The target is an elastic constant C11 of 125 GPa, within 10 GPa, and the candidates are 11 crystals that contain indium. Calculations with SevenNet-l3i5 in SevenNet are run for one candidate after another.

Earlier calculations provide the mean nearest-neighbour distance for every candidate, as shown in the following table.

```
candidate	mean nearest-neighbour distance (Å)
In3Ni2Cu3Pd4 (P3m1)	2.6062
InN (rock salt)	2.3553
Al2GaInP4 (P3m1)	2.4085
Al2GaInSb4 (R3m)	2.7102
LaScIn6 (P4/mmm)	3.2178
ZnIn2S4 (I-4)	2.4113
AlInO3 (R32)	1.9911
GdInO3 (P-3m1)	2.2615
YScIn2N4 (I4/mmm)	2.3158
AlIn6Sb7 (R3)	2.8057
Lu3GaInN5 (R3m)	2.3137
```

The choice of candidates is guided by earlier results for crystals that contain indium: there, a larger mean nearest-neighbour distance mostly comes with a lower elastic constant C11.

The search begins with GdInO3, which gives 178 GPa.

To bring the value down, the next candidate should have a larger mean nearest-neighbour distance. The choice is ZnIn2S4, at 2.4113 Å, which gives 45 GPa.

From the last two points, a straight line predicts a mean nearest-neighbour distance of roughly 2.3212 Å. The nearest remaining crystal is YScIn2N4, with 2.3158 Å. It yields 282 GPa.

The last two results, joined by a straight line, meet the target at a mean nearest-neighbour distance of about 2.3791 Å. Of the remaining crystals, InN (2.3553 Å) is closest. It gives 252 GPa.

The last result exceeds the target, so Al2GaInP4 is calculated next, with a larger mean nearest-neighbour distance of 2.4085 Å. It gives 121 GPa.

The search is complete after five runs, because this crystal matches the target within the tolerance.